Target: a lattice parameter c of 21.39 Å for ZnPbTe2 (R-3m), within 0.02 Å. Setting varied: pressure. Method: r2SCAN in VASP. Values are available at 0, 1, 2, 3 and 4 GPa. Other settings have no entries.

The first run, at 0 GPa, gives 21.62 Å. So far the result is too high. We know that pressure usually shortens the lattice parameters. This points to 2 GPa, which gives 21.39 Å. This meets the target of 21.39 Å. The setting is 2 GPa, with 21.39 Å. The search took two runs.